## Mo (bcc): determination of the biaxial strain in the (001) plane that yields a specified in-plane stress

The target is an in-plane stress of −4.34 GPa ± 0.80 GPa for Mo (bcc). The biaxial strain in the (001) plane is varied, and each setting is evaluated with PW91 in VASP. Of all conceivable settings, runs are possible only at -1.6, -0.8, +0.8 and +1.6 %.

The first run, at −1.6 %, gave −8.87 GPa.

It is known that more stretching needs more tensile stress. Because the current value is too low, −0.8 % was chosen next, and it yielded −4.38 GPa.

The required value of −4.34 GPa is reproduced within the tolerance. No further settings were tried.